## A survey of crystals that contain aluminium for a chosen band gap

Calculations with PySCF 2.15.1 at the LDA level are applied to 11 crystals that contain aluminium, one at a time, to find a crystal whose band gap is 1.328 eV within 0.200 eV. The crystal structures used here had previously been relaxed with r2SCAN. The following table records the mean atomic mass, already known for every candidate.

```
candidate      structure  mean atomic mass (u)
AlWMo2              Ama2                 100.7
Al2AgAuO4          P-6m2                  52.9
Al2In4Sb3N3         P3m1                  76.7
SrAl2Bi2        P6_3/mmc                 111.9
AlB3N4            P6_3mc                  14.4
AlPt2Mo             Pmm2                 128.3
Al5As3P2           I-4m2                  42.2
AlSb         zinc blende                  74.4
La2AlInO6            R-3                  51.6
ZnAlNO            Pmc2_1                  30.6
AlIn3As4              Cc                  83.9
```

Since earlier results for crystals that contain aluminium show that those with a higher mean atomic mass mostly have a smaller band gap, the mean atomic mass of each candidate offered a guide to where its band gap would lie.

1. ZnAlNO is taken as the first candidate and yields 2.017 eV.
2. The value lies above the target, which points to a candidate whose mean atomic mass is higher. For Al5As3P2, with 42.2 u, the result is 1.448 eV.

This value matches the target of 1.328 eV within the tolerance, so this crystal is the one sought.